Task: among 12 films with (100) faces that contain sulfur, identify one whose minimum direct gap is 0.204 eV to within 0.050 eV. The minimum direct gap is obtained with PBE calculations in GPAW, one crystal at a time. The candidates and their mean nearest-neighbour distances, as found in earlier calculations, are given in the table.

| candidate | crystal structure | film | mean nearest-neighbour distance (Å) |
|---|---|---|---|
| PdSeS(100) | Pca2_1 | 5.8 Å | 2.28 |
| Li3PS4(100) | I-42m | 11.2 Å | 2.18 |
| Ga2SeS2(100) | Imm2 | 7.5 Å | 2.28 |
| In2SeS(100) | Pmn2_1 | 4.1 Å | 2.56 |
| Ge4Se5S3(100) | C2 | 15.3 Å | 2.31 |
| Pb2SeS(100) | Pmmn | 8.6 Å | 2.78 |
| K2S3(100) | Cmc2_1 | 14.7 Å | 2.53 |
| Pb6SeS5(100) | C2/m | 19.2 Å | 2.87 |
| Pb5Se4S(100) | Immm | 8.7 Å | 2.85 |
| Zn3Te2S(100) | I-4m2 | 6.3 Å | 2.48 |
| Sn2SeS(100) | Pmn2_1 | 8.2 Å | 2.63 |
| MgZn2SeS2(100) | I-4m2 | 6.0 Å | 2.36 |

Earlier results suggest that, for films with (100) faces that contain sulfur, a larger mean nearest-neighbour distance usually comes with a smaller minimum direct gap, so we choose accordingly. Candidate 1 is MgZn2SeS2(100), with a minimum direct gap of 2.161 eV. Above target, so the next candidate has a larger mean nearest-neighbour distance. This is Pb6SeS5(100), at 2.87 Å, giving 0.180 eV. We have found the crystal matching 0.204 eV, after two runs.